The aim is to find the biaxial strain in the (001) plane at which the mean nearest-neighbour distance of LaHg (CsCl type) equals 3.3367 Å to within 0.0010 Å. I use PBEsol calculations carried out with CP2K. Only the settings -1.5, 0, +1.5 and +3 % could be computed, so the answer has to be chosen from among them.

At 0 %, the first calculation yields 3.3445 Å.

At this point my result was too high. It is known that stretching a crystal usually moves its atoms apart, so the next setting I chose was -1.5 %, and it yielded 3.3373 Å. The result agrees with 3.3367 Å within the tolerance, which concluded the search. In total I made two runs.